There are 9 films with (010) faces to choose from. We want one whose density of states near the Fermi level is 0.608 states/eV per atom, within 0.010 states/eV per atom, and we calculate one candidate at a time with r2SCAN in the unnamed code. Before we begin, it helps to see what is known. Earlier calculations give the following mean nearest-neighbour distances for the candidates.

```
candidate         crystal structure    film  mean nearest-neighbour distance (Å)
TiNbSi4(010)                   Amm2   5.3 Å                               2.4767
InSn(010)                      Cmme   4.6 Å                               3.1044
TiRuO4(010)                    Cmmm   9.9 Å                               1.9102
SiSn2Pb(010)                 P2_1/m   4.4 Å                               2.7725
Ti3CoPd2Ge3(010)               Amm2  22.9 Å                               2.4833
HfTi2CN2(010)                  Imm2   4.3 Å                               2.0831
Ta3CN2(010)                      Cm   8.9 Å                               2.1328
TiNbSiGe(010)                    Cm   7.2 Å                               2.5825
WMo(010)                       Imma   8.9 Å                               2.6671
```

We can make use of earlier results for films with (010) faces. In those, the mean nearest-neighbour distance and the density of states near the Fermi level mostly rise together, so a larger mean nearest-neighbour distance points to a higher density of states near the Fermi level.

The first candidate is WMo(010), which gives 0.710 states/eV per atom. We are above the target, so the next crystal should have a smaller mean nearest-neighbour distance. TiNbSi4(010) fits, with 2.4767 Å, and gives 0.603 states/eV per atom. That is close enough to 0.608 states/eV per atom, and the search ends with this crystal.